Mg2TeS (P3m1): finding the biaxial strain in the (11-20) plane that gives the wanted density

The density of Mg2TeS (P3m1) should come to 3.131 g/cm³ (tolerance 0.008 g/cm³). The biaxial strain in the (11-20) plane is varied, and each setting is calculated with PBE in VASP 6.6.1. Calculations are limited to -2.4, -1.2, 0, +1.2 and +2.4 %.

First run at 0 %: 3.055 g/cm³.

Current value too low. As stretching a crystal usually lowers its density, -2.4 % is the setting to try now. It gives 3.127 g/cm³. Target reached, and the search ends after two runs.